### Finding the strain along [100] under uniaxial stress at which FeNi (Fmmm) reaches a given density

The question is at which strain along [100] under uniaxial stress the density of FeNi (Fmmm) reaches 8.50 g/cm³, within 0.01 g/cm³. I answered it with SevenNet-0 calculations in SevenNet. Settings other than -2, -1, 0, +1 and +2 % cannot be run.

The first setting is 0 %. The result is 8.45 g/cm³.

The value so far is too low. Since stretching a crystal usually lowers its density, the next run was -2 %, which gave 8.50 g/cm³.

This lies within the tolerance of the target, which ends the search.